Tuning the lattice parameter a of ZnTe (zinc blende) by pressure

At which pressure does the lattice parameter a of ZnTe (zinc blende) come to 6.0075 Å? The answer is found by calculations with PBEsol in Quantum ESPRESSO. A deviation of up to 0.0070 Å is accepted. Runs are possible only at the following settings: 0, 1.5, 3 and 4.5 GPa.

The starting setting is 0 GPa. The calculated value there is 6.0645 Å.
The current value is too high. It is known that pressure usually shortens the lattice parameters. The search therefore moves to 3 GPa, which gives 5.9652 Å.
A linear estimate from the last two runs puts the target near 1.7 GPa. The closest setting that can be used is 1.5 GPa. It gives 6.0121 Å.
This value lies within the tolerance. The search is complete after three runs.

Each run of the workflow has one row in the table below. The rows keep the order of the runs.

\begin{tabular}{lr}
\hline
pressure (GPa) & a (Å) \\
\hline
0 & 6.0645 \\
3 & 5.9652 \\
1.5 & 6.0121 \\
\hline
\end{tabular}